Among 15 point defects in crystals that contain silicon, we look for one with a substitution energy of 1.86 eV, within 0.20 eV. Each candidate is calculated in turn with MACE-MPA-0 in MACE.

Previous calculations supply the following values of change in volume per atom:

| candidate | crystal structure | defect | change in volume (%) |
|---|---|---|---|
| Si4Ge3C | P-43m | Pb-doped, cell of 32 atoms | 2.17 |
| TiSiO4 | Cmmm | Cl-doped, cell of 24 atoms | 4.06 |
| Si3C | P3m1 | Al-doped, cell of 32 atoms | 7.99 |
| ZnSiN2 | R3m | C-doped, cell of 28 atoms | 0.49 |
| HfSiSe | P4/nmm | Br-doped, −1% biaxial strain in the (001) plane, cell of 48 atoms | 1.57 |
| SmMn2Si2 | I4/mmm | Sb-doped, cell of 25 atoms | 2.76 |
| Ni2PtIrSi4 | Pm | Ag-doped, cell of 32 atoms | 2.06 |
| Zn2SiGeP4 | I-4 | Sn-doped, cell of 32 atoms | 2.47 |
| CoNiSi2 | Pmc2_1 | Sn-doped, cell of 32 atoms | 2.53 |
| Ru4Si3Ge | R3 | Mn-doped, cell of 32 atoms | -0.64 |
| SiSn | P3m1 | Sb-doped, cell of 24 atoms | -0.03 |
| Si3Ge3N8 | P3 | Sn-doped, cell of 28 atoms | 2.52 |
| HfSiO4 | Cmmm | Ga-doped, cell of 24 atoms | 3.70 |
| Si4Ge3Sn | P3m1 | Bi-doped, cell of 32 atoms | 0.41 |
| ZrSiO4 | I4_1/amd | As-doped, cell of 48 atoms | 3.05 |

Within point defects in crystals that contain silicon, earlier results link a larger change in volume per atom to a higher substitution energy in most cases. This points the search to the next candidate. We begin with Sb-doped SiSn. Its substitution energy comes out as 0.18 eV. Too low. The next candidate should have a larger change in volume per atom, so we take Br-doped HfSiSe (1.57 %). Its result is 1.08 eV. Based on a straight line through the last two values, the target lies at a change in volume per atom of approximately 2.96 %. The closest candidate not yet calculated is As-doped ZrSiO4, at 3.05 %, and its result is 7.80 eV. The last two results, joined by a straight line, reach the target at a change in volume per atom of about 1.74 %. Next comes Ag-doped Ni2PtIrSi4, the closest left at 2.06 %, which gives 1.98 eV. The search stops here, since this crystal meets the requirement. It took four runs.